**Setting the strain along [0001] under uniaxial stress to match a wanted maximum zone-centre phonon frequency without LO shift for Zn3CdS4 (P3m1)**

Goal of this workflow: a maximum zone-centre phonon frequency without LO shift of 322 cm⁻¹ (within 1 cm⁻¹) for Zn3CdS4 (P3m1), reached by adjusting the strain along [0001] under uniaxial stress. Each run is a PBE calculation in the unnamed plane-wave code. You can choose from 0, +0.8, +1.6 and +2.4 %. Other settings cannot be run.

The first run, at 0 %, gives 326 cm⁻¹.

With the first run at the end of the range already too high, every remaining candidate lies on one side. The workflow picks +1.6 % and obtains 319 cm⁻¹.

A linear estimate from the last two runs suggests +0.91 %. The nearest setting on offer is +0.8 %, and it gives 322 cm⁻¹.

This is within the tolerance of the target, so the search stops here.